Adjusting share of Pb replaced by Al to reach a chosen volume per atom in Pb (fcc)

The question was at which share of Pb replaced by Al the volume per atom of Pb (fcc) came to 29.518 Å³, within 0.800 Å³. This was answered by PBE calculations in Quantum ESPRESSO. Settings available for the runs: 0, 25, 50, 75 and 100 %. Nothing in between could be run.

Started at 0 %. Result: 31.901 Å³. The result of the first run, made at an end of the range of settings, was too high. That left only the settings on one side. 25 % was tried next and gave 29.105 Å³.

This result was close enough to the target of 29.518 Å³, within the tolerance, and the search was finished. Interpolating between runs, exactly 29.518 Å³ would have been reached at about 21.3 %.